Finding the biaxial strain in the (001) plane at which YAgTeS (Pmm2) reaches a target minimum direct gap

The aim of this numerical experiment is to find the biaxial strain in the (001) plane at which the minimum direct gap of YAgTeS (Pmm2) reaches 1.50 eV, within 0.01 eV, using GLLB-SC calculations in GPAW. The structures used here were not relaxed in the present calculations but had previously been relaxed with r2SCAN. Within the present set of calculations, the setting can take only the values -2, -1, 0, +1 and +2 %, and values in between are not accessible.

At -1 %, the starting point of the search, the result is 1.35 eV. The result lies below the target. One run alone does not reveal the direction in which to move, so we try 0 % next and obtain 1.41 eV.

The last step went in the right direction but not far enough, so we continue further to +1 %, which gives 1.46 eV. Drawing a straight line through the two most recent results, we estimate that the target is reached near +1.8 %. We therefore run at +2 %, the closest available setting, and obtain 1.51 eV. That is close enough to the target, so the search stops at this point, having taken four runs.